The aim was to find which of 11 crystals that contain rubidium had a volume per atom of 53.7 Å³, within 1.0 Å³. The volume per atom was calculated with PBEsol in Quantum ESPRESSO 7.5, one candidate at a time. The candidates and their known values of mean atomic mass were as follows.

| candidate | mean atomic mass (u) |
|---|---|
| RbScTiO4 (I4mm) | 34.61 |
| RbNaF2 (P4/mmm) | 36.61 |
| RbSr2AsI2 (P-6m2) | 98.24 |
| RbBr (rock salt) | 82.69 |
| RbLiH2O2 (Pm) | 21.07 |
| CsRb3I4 (Pm-3m) | 112.11 |
| Cs3RbI4 (Pm-3m) | 123.97 |
| CsRbPdCl6 (F-43m) | 59.72 |
| Rb6TeSe2 (Immm) | 88.71 |
| RbTaN2 (R-3m) | 73.61 |
| RbPbI2Br (P4/mmm) | 125.27 |

Earlier results for crystals that contain rubidium had shown that those with a higher mean atomic mass mostly had a larger volume per atom. This guided the choice of candidates. Calculation began with RbBr, whose volume per atom came out at 40.0 Å³. A result that low called for a higher mean atomic mass. The next candidate, Cs3RbI4, with a mean atomic mass of 123.97 u, gave 54.1 Å³. This crystal was the one sought, and no further candidates were examined.